Which of the crystals that contain lead has the wanted mean nearest-neighbour distance

Among 12 crystals that contain lead, we look for a mean nearest-neighbour distance of 2.5764 Å within 0.0400 Å. Candidates are run one after another, with PET-MAD-S 1.6 in UPET.

Each candidate's mean atomic mass is given here:

\begin{tabular}{lr}
\hline
candidate & mean atomic mass (u) \\
\hline
Sn2Pb3Se3S2 (R-3m) & 116.0 \\
Ge3SnPb2 (I-4m2) & 125.2 \\
ZnPbTeS (P4/mmm) & 108.1 \\
PbBPF10 (P-62m) & 33.8 \\
SiGe4SnPb2 (Amm2) & 106.5 \\
ZnPbSe2 (R3m) & 107.6 \\
SnPbTeSe (Pc) & 133.1 \\
Pb3TeSe2 (P-6m2) & 151.2 \\
Pb2TeS (Imma) & 143.5 \\
Ge4SnPb3 (P3m1) & 128.9 \\
Pb3SeS2 (Immm) & 127.4 \\
MoPbO4 (I4\_1/a) & 61.2 \\
\hline
\end{tabular}

Earlier results show a trend for crystals that contain lead. A higher mean atomic mass usually comes with a larger mean nearest-neighbour distance. We choose candidates with this in mind.

The first candidate is Ge4SnPb3. Its mean nearest-neighbour distance comes out as 2.6900 Å.

Too high. Next is Sn2Pb3Se3S2, whose mean atomic mass is lower, at 116.0 u. The result is 3.0015 Å.

Against the rule of thumb, Sn2Pb3Se3S2 moves away from the target. The mean atomic mass is not all that matters. Since the result is too high, the next candidate has a lower mean atomic mass: SiGe4SnPb2, at 106.5 u, giving 2.5632 Å.

This crystal is the one we were looking for.